Which of 11 crystals that contain ruthenium has a density of states near the Fermi level of 0.886 states/eV per atom, within 0.020 states/eV per atom? I calculated the density of states near the Fermi level with PBE in PySCF, one candidate at a time. Before these calculations, I had relaxed the crystal structures with PBEsol.

For every candidate, the mean atomic mass is already known:

```
candidate                  mean atomic mass (u)
RuMoCN (P-6m2)                             55.8
CaRuO3 (cubic perovskite)                  37.8
IrRu (P4/mmm)                             146.6
RuWCN (P-6m2)                              77.7
RuMo (WC type)                             98.5
HgRu2Si (P4/mmm)                          107.7
LaRu3Si2 (P6/mmm)                          83.0
TiAlNiRu (P4mm)                            58.7
ScRuB (P-62m)                              52.3
MnCoRuSi (F-43m)                           60.8
LaRu2Si2 (I4/mmm)                          79.4
```

Among crystals that contain ruthenium, earlier results suggest that a higher mean atomic mass mostly goes with a higher density of states near the Fermi level. That gave me a way to choose.

First up is HgRu2Si, with a density of states near the Fermi level of 1.058 states/eV per atom. The result is above the target, so I picked LaRu2Si2, whose mean atomic mass is lower at 79.4 u. It gives 0.435 states/eV per atom. A linear estimate points to a mean atomic mass of roughly 99.9 u. Among the remaining crystals, RuMo is closest at 98.5 u, and its result is 0.888 states/eV per atom. This is the crystal I was looking for, and the search ends after three runs.